We want to find which of 11 films that contain magnesium has a surface energy of 0.33 J/m², within 0.03 J/m². We calculate the surface energy for one candidate at a time with PBE in the unnamed plane-wave code. From earlier calculations, I already know the mean nearest-neighbour distance of every candidate:

| candidate | crystal structure | film | mean nearest-neighbour distance (Å) |
|---|---|---|---|
| MgCdSe2(11-20) | R3m | 8.6 Å | 2.5705 |
| MgZnCd2S2O2(110) | Amm2 | 8.7 Å | 2.0915 |
| MgZn2Te3(11-20) | P3m1 | 6.7 Å | 2.6544 |
| Mg3Zn2O5(010) | Immm | 8.6 Å | 2.1217 |
| MgHgTeSe(11-20) | R3m | 6.7 Å | 2.6540 |
| MgZn2O3(11-20) | P3m1 | 4.9 Å | 1.9052 |
| MgZnCdO3(11-20) | P3m1 | 9.4 Å | 2.0341 |
| MgZn4S5(11-20) | R3m | 7.8 Å | 2.3063 |
| Li2Mg(100) | Cmcm | 4.9 Å | 3.0071 |
| MgIn3(100) | I4/mmm | 9.2 Å | 3.2319 |
| Mg4Zn3O7(100) | C2/m | 9.5 Å | 2.0437 |

To choose the next candidate, I rely on earlier results for films that contain magnesium: those with a larger mean nearest-neighbour distance mostly have a lower surface energy. Our first calculation treats Mg3Zn2O5(010) and gives a surface energy of 0.76 J/m². Because the result is too high, we move to a larger mean nearest-neighbour distance and choose MgZn2Te3(11-20) (2.6544 Å). Its result is 0.27 J/m². We fit a straight line to the last two results and obtain a mean nearest-neighbour distance of about 2.5892 Å for the target. The closest remaining candidate, MgCdSe2(11-20) with 2.5705 Å, gives 0.34 J/m². The search stops here, after three runs, because this crystal meets the target closely enough.